An effective electron mass of 1.133 mₑ, within 0.040 mₑ, is sought among 11 crystals of four elements. The effective electron mass of each candidate is obtained separately from an mBJ calculation in VASP 6.6.1. Before these calculations, each structure was relaxed with PBEsol.

The following table gives, for each candidate, the minimum direct gap obtained in earlier calculations.

<table>
<tr><th>candidate</th><th>structure</th><th>minimum direct gap (eV)</th></tr>
<tr><td>Sc2GaInO6</td><td>P-3m1</td><td>4.19</td></tr>
<tr><td>AlGaIn2N4</td><td>R3m</td><td>1.29</td></tr>
<tr><td>CsNaNiF6</td><td>F-43m</td><td>4.14</td></tr>
<tr><td>Li2BiAsO6</td><td>R3</td><td>2.90</td></tr>
<tr><td>YSc3InN5</td><td>Cm</td><td>2.10</td></tr>
<tr><td>TiSnPb2O6</td><td>I4mm</td><td>3.01</td></tr>
<tr><td>ScAgSeS</td><td>Cc</td><td>2.37</td></tr>
<tr><td>ZnBe3Se2S2</td><td>P3m1</td><td>4.46</td></tr>
<tr><td>Sc2AlInN4</td><td>I-4m2</td><td>2.56</td></tr>
<tr><td>Ge4PbTe2Se3</td><td>R3m</td><td>0.53</td></tr>
<tr><td>YScAlN3</td><td>P3m1</td><td>2.36</td></tr>
</table>

For crystals of four elements, earlier calculations indicate that where the minimum direct gap is larger, the effective electron mass is mostly larger as well. This trend steers the search.

The crystal YSc3InN5 comes first, and its effective electron mass turns out to be 0.474 mₑ.

To bring the result up, a crystal with a larger minimum direct gap is needed, and ScAgSeS, with a minimum direct gap of 2.37 eV, gives 1.146 mₑ.

This result lies within the tolerance, and the crystal is the one sought.